For CdTe (rock salt), at which biaxial strain in the (001) plane does the Fermi velocity come to 6.663 ×10⁵ m/s within 0.050 ×10⁵ m/s? This is settled by PBEsol calculations in Elk. The crystal structures had been relaxed beforehand with r2SCAN. The set-up allows -4.5, -3, -1.5 and 0 % only, so any answer has to come from one of these.

First run at 0 %: 5.551 ×10⁵ m/s. As the opening run used the end-most setting and the result was too low, the search can only go one way from here. -3 % gave 5.969 ×10⁵ m/s.

Right direction, too short a step. Moving on to -4.5 % gives 6.633 ×10⁵ m/s. That is near enough to 6.663 ×10⁵ m/s. Search finished after three runs.